### Search over thickness of a film with (11-20) faces for a chosen density of states near the Fermi level of ZrHf2CN (R3m)

The question here is which thickness of a film with (11-20) faces brings the density of states near the Fermi level of ZrHf2CN (R3m) to 0.744 states/eV per atom, within 0.010 states/eV per atom. I ran PBEsol in VASP to find it. The available runs cover 4.9, 6.5, 8.1 and 9.7 Å and nothing in between.

I start at 6.5 Å and get 0.808 states/eV per atom.

The result lies above the target. I do not yet know which way to go, so I try 8.1 Å, which gives 0.744 states/eV per atom. This lies close enough to the target of 0.744 states/eV per atom, and I stopped after two runs.